This search looks for a crystal with a minimum direct gap of 4.253 eV, within 0.100 eV, among 10 crystals that contain nitrogen. Each candidate in turn gets an HSE06 calculation in the unnamed plane-wave code. Earlier calculations provide the following values of the volume per atom for the candidates.

| candidate | structure | volume per atom (Å³) |
|---|---|---|
| LaN | P6_3/mmc | 21.3 |
| InN | wurtzite | 15.4 |
| YN | P6_3/mmc | 17.0 |
| GaN | wurtzite | 11.4 |
| AlGa4InN6 | Cmmm | 9.8 |
| GaN | rock salt | 9.3 |
| ScN | rock salt | 11.3 |
| YN | rock salt | 14.5 |
| AlN | wurtzite | 10.4 |
| InN | zinc blende | 15.5 |

The choice follows a trend in earlier results for crystals that contain nitrogen: where the volume per atom is larger, the minimum direct gap is mostly smaller.

1. A calculation on GaN (wurtzite) opens the search and returns 3.205 eV.
2. This is too low, so the next candidate has a smaller volume per atom: GaN (rock salt), at 9.3 Å³. It gives 4.224 eV.

With this result, the crystal matches the target, and the search finishes.